Search over biaxial strain in the (001) plane for Sr2CaF6 (Immm). Target minimum direct gap: 7.70 eV ± 0.01 eV. Method r2SCAN+D3(BJ), program VASP. Structures were relaxed beforehand with PBEsol. We can compute at 0, +1.2, +2.4 and +3.6 %, and at no setting in between.

The starting run, at 0 %, yields 7.81 eV. Starting at an end of the range gave a value that was too high. That leaves settings on one side only. The next run uses +1.2 % and gives 7.76 eV. A straight line through the last two runs reaches the target near +2.6 %. Nearest available setting +2.4 % gives 7.69 eV. That meets the target of 7.70 eV within tolerance. Search closed after three runs.